### Finding the biaxial strain in the (100) plane that gives Ti3GeO8 (Cm) a target minimum direct gap

The aim is to find the biaxial strain in the (100) plane at which Ti3GeO8 (Cm) has a minimum direct gap of 2.69 eV to within 0.01 eV, using PBEsol in GPAW. We can carry out calculations at -3, -1.5, 0, +1.5 and +3 %, and at no other settings.

We started at 0 %, which gives 2.63 eV.

The value is below the target. With only one point the direction is unclear, so a second run at −1.5 % was made, giving 2.68 eV.

This is close enough to 2.69 eV, and the search ends after two runs.